One of 8 crystals that contain magnesium is wanted whose band gap is 0.99 eV within 0.05 eV. The band gap comes from PBE runs in VASP 6.6.1, one crystal per run.

The mean nearest-neighbour distance of each candidate is known from earlier calculations:

| candidate | mean nearest-neighbour distance (Å) |
|---|---|
| Mg8TeSe3S4 (P3m1) | 2.5193 |
| CaMgHN (I-4m2) | 2.2589 |
| MgCu2SnTe4 (I-4) | 2.6590 |
| MgZrTa2O8 (Cm) | 1.9532 |
| MgSn2O3 (P3m1) | 2.1215 |
| CaMgAsBr (Pmm2) | 2.7061 |
| Mg14SiAs (Amm2) | 3.0131 |
| LuMg (CsCl type) | 3.2261 |

The mean nearest-neighbour distance serves as a guide here, since earlier results for crystals that contain magnesium show that a larger mean nearest-neighbour distance mostly comes with a smaller band gap.

The calculation for MgZrTa2O8, the first candidate, yields 3.26 eV. The result is above the target. We move to a larger mean nearest-neighbour distance and take CaMgAsBr (2.7061 Å), which gives 1.01 eV. That is the crystal sought. Search complete after two runs.